Setting the volume per atom of CuI (wurtzite) by varying the strain along [0001] under uniaxial stress

We ask at which strain along [0001] under uniaxial stress the volume per atom of CuI (wurtzite) reaches 26.538 Å³, within 0.010 Å³. We answer this with MACE-MPA-0+D3(BJ) calculations in MACE 0.3.16. Calculations are available only at -0.8, 0, +0.8 and +1.6 %.

At 0 %, the first calculation yields 26.613 Å³. The current result is too high. It is known that stretching a crystal usually gives it more volume. This points to -0.8 %, which yields 26.540 Å³. It matches 26.538 Å³ within the tolerance. The search ends after two runs.